I search for the pressure at which the density of Ti2CS (P6_3/mmc) comes to 5.08 g/cm³, accepting a deviation of 0.01 g/cm³. Each run is an LDA calculation in VASP. Runs are only possible at 0, 2, 4 and 8 GPa.

Starting at 0 GPa, I get 4.90 g/cm³. So far the value is too low. From physics, pressure raises the density. I therefore continue with 2 GPa, and the result is 4.95 g/cm³. A straight line through the last two runs reaches the target at about 7.2 GPa. The nearest available setting is 8 GPa, which gives 5.08 g/cm³. The result lies within the tolerance, and I end the search.